For 13 crystals of space group P4/mmm, the task is to find one whose elastic constant C13 equals 64.5 GPa within 5.0 GPa, by calculating the elastic constant C13 of single candidates in MACE 0.3.16 with MACE-MPA-0. Values of volume per atom from earlier calculations are given for all candidates in the following table.

```
candidate   volume per atom (Å³)
FeNi6Pt                     11.7
TiVC2                        9.5
ZrHfC2                      12.9
Ba2GaSbO6                   13.9
LaMn2Ge2C                   15.2
Ti3NbN4                      9.9
Ba2TiSnO6                   13.8
MoTeO6                      14.1
CaZrSO2                     17.7
Ni2Si5                      13.6
Ti6ZnAlC2                   14.1
CuGe3TeSe3                  22.2
Eu2TeS                      30.5
```

Earlier results for crystals of space group P4/mmm show that those with a larger volume per atom mostly have a lower elastic constant C13. This is used to guide the choice of candidates. Starting with ZrHfC2, a value of 148.8 GPa was obtained. As the last result is too high, CaZrSO2, with a larger volume per atom (17.7 Å³), was calculated next and gave 33.5 GPa. A linear estimate from the last two points places the target near a volume per atom of 16.4 Å³. The closest remaining candidate is LaMn2Ge2C, at 15.2 Å³, which yielded 66.2 GPa. This crystal reproduces 64.5 GPa within the tolerance and is therefore the one that was looked for.